The task was to find which of 13 films with (110) faces had an ionisation energy of 5.9 eV, within 0.1 eV. The ionisation energy was calculated with r2SCAN in the unnamed plane-wave code for one candidate at a time. From earlier calculations, the mean nearest-neighbour distance of every candidate was already known. These values are listed below.

```
candidate        crystal structure                    film  mean nearest-neighbour distance (Å)
CdS(110)               zinc blende                  14.4 Å                               2.5081
CuP2(110)                   P2_1/c                   3.5 Å                               2.2262
SiO2(110)                   rutile                   6.0 Å                               1.6918
LiGe2N3(110)                Cmc2_1                  14.3 Å                               1.8422
Mg2C(110)             antifluorite                  15.3 Å                               2.3024
GaAlAs2(110)                 I-42d                  18.0 Å                               2.4427
Cs2YAgF6(110)                Fm-3m                   6.6 Å                               2.3369
BeSnSb2(110)                 I-42d                  19.2 Å                               2.5427
SiGeO4(110)                 C222_1                  10.0 Å                               1.6495
ThSiO4(110)                      –  13 Å, O at the surface                               1.7540
Cd2Ge2As3P(110)                  –   8 Å, P at the surface                               2.4170
LaNbO4(110)                   C2/c                   9.8 Å                               1.9507
CdSiP2(110)                  I-42d                  14.0 Å                               2.3072
```

For films with (110) faces, earlier results had shown that a larger mean nearest-neighbour distance mostly went with a lower ionisation energy. The next candidate was chosen with this in mind.

For the first candidate, Cd2Ge2As3P(110), the ionisation energy was 5.3 eV. To bring the value up, a candidate with a smaller mean nearest-neighbour distance was needed. The choice was Mg2C(110), at 2.3024 Å, and its result was 4.1 eV. The result for Mg2C(110) moved away from the target, against the rule of thumb, which showed that the mean nearest-neighbour distance was not all that mattered. The search continued. Since the result was below the target, I moved to a smaller mean nearest-neighbour distance and took LaNbO4(110) (1.9507 Å). This gave 5.3 eV. A linear estimate based on the last two results gave a mean nearest-neighbour distance of about 1.7749 Å. The closest remaining candidate, ThSiO4(110) at 1.7540 Å, gave 7.3 eV. The last two results, joined by a straight line, pointed to a mean nearest-neighbour distance of about 1.8917 Å. The next candidate was therefore LiGe2N3(110), with 1.8422 Å, and it gave 5.9 eV. This crystal was therefore the one sought, found after five runs.